**Which of the crystals that contain aluminium reaches a wanted density of states near the Fermi level**

Which of 14 crystals that contain aluminium has a density of states near the Fermi level of 0.91 states/eV per atom, within 0.03 states/eV per atom? I calculate the density of states near the Fermi level with r2SCAN+rVV10 in VASP 6.6.1, one candidate at a time. The calculations start from structures previously relaxed with PBE. Each candidate's mean atomic mass is known beforehand and appears below.

```
candidate    structure  mean atomic mass (u)
Al2NiRu         Pmn2_1                    53
ZrAl2Pb           Pmm2                    88
Al3NiRu           I4mm                    48
AlCu2Sb         Pmn2_1                    69
AlPtIr            P3m1                   138
AlCoPt            P3m1                    94
TaAlAgRu         F-43m                   104
La2Al2I       P6_3/mmc                    92
Al2Ga2AsN3        P3m1                    39
Ti4AlGeC2        P-6m2                    39
Al2AsN             R3m                    36
TaNbAl6           C2/m                    54
AlCo2Sb         Pmn2_1                    67
Ba3Hf3Al2N2      P-4m2                   103
```

In earlier results for crystals that contain aluminium, the density of states near the Fermi level mostly rises with the mean atomic mass, so a higher mean atomic mass points to a higher density of states near the Fermi level. I picked candidates on that basis.

1. My first calculation is for Ti4AlGeC2 and gives 0.37 states/eV per atom.
2. Since the value is below the target, I choose TaAlAgRu, whose mean atomic mass is higher at 104 u. Its result is 0.90 states/eV per atom.

This crystal meets the target of 0.91 states/eV per atom, which ends the search.